One candidate at a time, PBE calculations in the unnamed plane-wave code give the density of 14 crystals of three elements, until one reaches 6.629 g/cm³ within 0.200 g/cm³.

The mean atomic mass of each candidate is already known:

```
candidate  structure  mean atomic mass (u)
Cd2HgTe3       P-3m1                 134.7
K2ZrO2          Immm                  40.3
CdSb2O4         Pbam                  60.0
Ti3SnO8         Immm                  32.5
W3SiGe        P4/mmm                 130.4
ZnCd2O3         P3m1                  56.4
Al5BP6          P3m1                  27.6
Zn3AsN         Pm-3m                  57.0
Y2SiO          P-4m2                  55.5
MgSI          P4/mmm                  61.1
Zn3BeSe4        Pmm2                  65.1
PtTeSe3       P4/mmm                 111.9
Zn3CdTe4       P-4m2                 102.4
BaTl2B      P6_3/mmc                 139.2
```

Earlier results for crystals of three elements show that those with a higher mean atomic mass mostly have a higher density, which guides the choice.

1. The first candidate is Zn3CdTe4, with a density of 5.467 g/cm³.
2. This is too low, so a crystal with a higher mean atomic mass is next: PtTeSe3, at 111.9 u. It gives 6.690 g/cm³.

The result is within tolerance, and the search ends with this crystal after two runs.